Target: a minimum direct gap of 1.30 eV, within 0.04 eV. Candidates: 8 crystals of space group C2/m. Each is calculated in turn with rVV10 in the unnamed plane-wave code. Known values of the mean nearest-neighbour distance, from earlier calculations:

```
candidate	mean nearest-neighbour distance (Å)
GeSnBi4Te8	3.110
GeSnBi4S8	2.780
As2Se3	2.559
GeSnBi4Se8	2.911
H4C9N2O	1.211
SnBiSbTe4	3.142
BiCl	2.879
WMoTe4	2.766
```

In earlier results for crystals of space group C2/m, mean nearest-neighbour distance and minimum direct gap mostly move in opposite directions. A candidate with a larger mean nearest-neighbour distance is therefore expected to have a smaller minimum direct gap.

Starting with SnBiSbTe4 gives 0.23 eV.

The last result is too low. A smaller mean nearest-neighbour distance points to H4C9N2O (1.211 Å), which gives 1.47 eV.

That is too high, so the next candidate has a larger mean nearest-neighbour distance: As2Se3, at 2.559 Å. It gives 0.55 eV.

The search for 1.30 eV ends without a match. Results so far and the search rule point to a mean nearest-neighbour distance between 1.211 Å and 2.559 Å. None of the remaining candidates lies there. Of all three runs, the one for H4C9N2O came closest, at 1.47 eV.